We have 14 crystals that contain zinc and want the one whose formation energy is -0.57 eV/atom, within 0.06 eV/atom. Each candidate gets its own LDA calculation in SIESTA 5.4.2, one after another.

The earlier calculations give us the mean nearest-neighbour distance of every candidate, as the table shows:

| candidate | structure | mean nearest-neighbour distance (Å) |
|---|---|---|
| ZnGeSe | P3m1 | 2.623 |
| ZnCdMo2O8 | P2 | 1.868 |
| Zn5Te2SeS2 | R3m | 2.395 |
| MnZn2O3 | Imm2 | 1.951 |
| MgZnSe2 | P-6m2 | 2.514 |
| ZnIn2Se4 | I-4 | 2.490 |
| ZnSnO2 | I4mm | 2.070 |
| ZnCd2TeSe2 | Immm | 2.738 |
| ZnIn2S4 | R3m | 2.434 |
| ZnHgTeSe | P3m1 | 2.563 |
| ZnCd3Te2S2 | Cmm2 | 2.466 |
| Zn3CuSn2 | Pmm2 | 2.559 |
| MgZn2C3N6 | C2/m | 1.470 |
| ZrZnIr2 | Heusler | 2.692 |

So, going by earlier results for crystals that contain zinc, a larger mean nearest-neighbour distance mostly means a higher formation energy, and that is how the candidate is chosen.

1. Beginning with ZnCd2TeSe2, we get a formation energy of -0.34 eV/atom.
2. We're above the target, so we pick ZnGeSe, whose mean nearest-neighbour distance of 2.623 Å is smaller. That gives -0.01 eV/atom.
3. The rule of thumb let us down with ZnGeSe, whose result moved away from the target. The mean nearest-neighbour distance is only part of the picture, and we continue. We're above the target, so we pick Zn5Te2SeS2, whose mean nearest-neighbour distance of 2.395 Å is smaller. That gives -0.54 eV/atom.

That matches the target of -0.57 eV/atom, so this is the crystal the search was after.